Which of 12 crystals of three elements has a minimum direct gap of 0.944 eV, to within 0.070 eV? Calculations with LDA in CP2K, one candidate at a time, answer this.

Earlier calculations provide the formation energy for every candidate, shown here.

| candidate | structure | formation energy (eV/atom) |
|---|---|---|
| GaInN2 | P3m1 | -0.4293 |
| Sc2SeO2 | I4/mmm | -3.2032 |
| In2PBr | R3m | -0.2841 |
| Ca3AsF3 | Pm-3m | -2.6877 |
| Sc4GaN5 | C2/m | -1.9626 |
| Al2AsP | P-4m2 | -0.5619 |
| ScAsO4 | I4_1/amd | -2.4902 |
| AlGa7Sb8 | Pmm2 | -0.1528 |
| AlGa4Sb5 | R3m | -0.1546 |
| TiGeO4 | Pmn2_1 | -2.6913 |
| SnSO | P2_13 | -0.9440 |
| Sc2Te2Se | R3m | -1.4004 |

Previous results for crystals of three elements point to a trend: a higher formation energy mostly comes with a smaller minimum direct gap. The search follows this trend.

The search begins with AlGa4Sb5, giving 0.252 eV.

Since the value is too low, a crystal with a lower formation energy comes next. That is SnSO, at -0.9440 eV/atom, and it yields 0.324 eV.

The result is too low. Choosing a lower formation energy, we take Sc2Te2Se, whose formation energy is -1.4004 eV/atom, and get 0.971 eV.

This is the crystal we were looking for, so the search ends here.